# Search for the biaxial strain in the (001) plane that gives Li3PO4 (Pnma) a target band gap

At which biaxial strain in the (001) plane does Li3PO4 (Pnma) have a band gap of 6.026 eV? A deviation of up to 0.009 eV is accepted. The search uses PBEsol calculations run in VASP 6.6.1. The set of accessible settings is limited to -3, -2, -1 and 0 %.

A first run at -2 % gives 5.971 eV. This is below the target. A second point is needed to see the trend. It is taken at 0 % and gives 5.842 eV. A straight line through the last two runs reaches the target at about -2.9 %. The nearest available setting is -3 %. It gives 6.027 eV. This value is within the tolerance around the target of 6.026 eV. The search is complete after three runs.